Finding the strain along [100] under uniaxial stress that gives ZrHf3C4 (Cmmm) a chosen density

At which strain along [100] under uniaxial stress does the density of ZrHf3C4 (Cmmm) reach 11.31 g/cm³, within 0.02 g/cm³? Calculations with PBEsol in VASP 6.6.1 answer this. For this question the available settings are -1.5, 0, +1.5 and +3 %. No other values can be computed.

The result of the first run, at -1.5 %, is 11.44 g/cm³.
It is known that stretching a crystal usually lowers its density. As the value obtained so far is too high, the search moves to +1.5 %, and the result there is 11.25 g/cm³.
A straight line through the last two runs reaches the target at about +0.6 %. The nearest available setting is 0 %, which gives 11.35 g/cm³.
The search ends without a match. The target, 11.31 g/cm³, lies between the results of the neighbouring settings 0 % and +1.5 %, and both miss it by more than the tolerance. The nearest is 0 % at 11.35 g/cm³, and linear interpolation places the target near +0.6 %.